**Determination of the strain along [0001] under uniaxial stress that gave ZrHfNi2Sn2 (R3m) the wanted volume per atom**

At which strain along [0001] under uniaxial stress does the volume per atom of ZrHfNi2Sn2 (R3m) come to 18.71 Å³, within 0.02 Å³? PET-MAD-S 1.6+D3(BJ) calculations in UPET were used to find out. The available runs covered -2, -1, 0, +1 and +2 %, and nothing in between or beyond.

A first calculation at 0 % returned 18.53 Å³. It was known that stretching a crystal usually gives it more volume. As the current value was too low, the search moved to +2 %, which gave 18.70 Å³. This satisfied the target value, 18.71 Å³, within the tolerance. The search was stopped after two runs.